I searched 11 crystals of space group Pm for an effective electron mass of 0.338 mₑ, with a tolerance of 0.010 mₑ, calculating one candidate at a time with PBEsol in Quantum ESPRESSO. From earlier calculations I already had the band gap of each candidate:

| candidate | band gap (eV) |
|---|---|
| Si2GeSnO8 | 2.3 |
| BaTi2PbO6 | 1.9 |
| MgZnGa2In2O8 | 1.6 |
| Si2GeN4 | 3.6 |
| YSc6Ga3N10 | 0.8 |
| Zn3CdSeS3 | 1.5 |
| YSc4AlIn2N8 | 0.9 |
| MgZn8CdSe10 | 1.1 |
| MgZn2GaInO6 | 0.9 |
| YGaIn2N4 | 0.6 |
| Si5GeN8 | 4.0 |

In earlier results for crystals of space group Pm, the ones with a larger band gap mostly had a larger effective electron mass, which is what I used here. I began with MgZn8CdSe10. Its effective electron mass comes out at 0.095 mₑ. That is too low. The next candidate has a larger band gap. It is Si2GeSnO8, at 2.3 eV, and it gives 0.336 mₑ. So this is the crystal I was looking for.